Screening of point defects in crystals that contain oxygen for a specified change in volume per atom

To find which of 12 point defects in crystals that contain oxygen reaches a change in volume per atom of −2.365 % to within 0.300 %, candidates were calculated in turn using r2SCAN as implemented in the unnamed code.

The candidates and their distance to the site's neighbours, as known from earlier calculations, are set out below.

```
candidate	crystal structure	defect	mean distance to neighbours (Å)
ZnO	rock salt	6.25% Y	2.242
Zr4O	R-3	C-doped, cell of 30 atoms	2.271
Ba3Nb2O8	R-3m	Ta-doped, cell of 26 atoms	1.850
Y2CO	R-3m	Cl-doped, cell of 28 atoms	2.696
Cs4AgAu3O4	Fmm2	Pb-doped, cell of 36 atoms	2.214
SiGe3O8	C2	Sb-doped, cell of 24 atoms	1.976
Y2Si2O7	C2/m	Sc-doped, cell of 33 atoms	2.128
SrSnO3	Imma	16.7% P	2.505
Ta3NbN4O4	Cm	12.5% C	1.995
LaYTa2O8	C2	Nb-doped, cell of 48 atoms	1.892
Al2O3	R-3c	Ga-doped, cell of 40 atoms	1.975
Mg3Zn2CdO6	P31m	Ga-doped, cell of 36 atoms	1.866
```

For point defects in crystals that contain oxygen, earlier calculations indicate that the change in volume per atom is mostly larger where the distance to the site's neighbours is larger. The search made use of this.

The first candidate is C-doped Zr4O, whose change in volume per atom comes out as 0.810 %. Too high a value calls for a smaller distance to the site's neighbours, so Sc-doped Y2Si2O7, with 2.128 Å, follows and gives −2.341 %. Its result meets the target of −2.365 % within the tolerance, which identifies it as the crystal sought.